Here the search runs over 13 crystals of space group I-42d. The aim is a density of 3.29 g/cm³, within 0.10 g/cm³, and each candidate is calculated separately with PET-OMAD-S in UPET. Before any calculation, we have the mean atomic mass of each candidate, as listed below.

| candidate | mean atomic mass (u) |
|---|---|
| AlAgTe2 | 97.5 |
| ZnSnAs2 | 83.5 |
| CuBiS2 | 84.2 |
| MgCdTe2 | 98.0 |
| MgCdO2 | 42.2 |
| SiGe2Sn | 73.0 |
| ZnSiAs2 | 60.8 |
| CuAsSe2 | 74.1 |
| RbInS2 | 66.1 |
| MgCdS2 | 50.2 |
| GeS2 | 45.6 |
| SiPbAs2 | 96.3 |
| MgCdSe2 | 73.7 |

Among crystals of space group I-42d, a higher mean atomic mass has mostly gone together with a higher density in earlier results, and the search makes use of this. The search starts with MgCdSe2. Its density is 4.51 g/cm³. The result lies above the target. We therefore turn to a crystal with a lower mean atomic mass, namely MgCdS2 (50.2 u), and obtain 3.54 g/cm³. By a linear estimate the target should lie at a mean atomic mass of about 44.1 u. No remaining candidate is closer than GeS2, at 45.6 u, and its result is 3.23 g/cm³. This crystal is therefore the one we were looking for.